At what strain along [001] under uniaxial stress does the uniaxial stress of TaNbO5 (Pmn2_1) come to 6.33 GPa, give or take 0.60 GPa? This search answers the question with PET-MAD-S 1.6 calculations run in UPET. Runs are available at -3, -1.5, +1.5 and +3 % and at no other settings.

We begin at -1.5 % and obtain -3.00 GPa. The value obtained so far is too low. Since more stretching needs more tensile stress, the next run uses +3 %, which gives 6.01 GPa. This is within the tolerance, so the search is complete.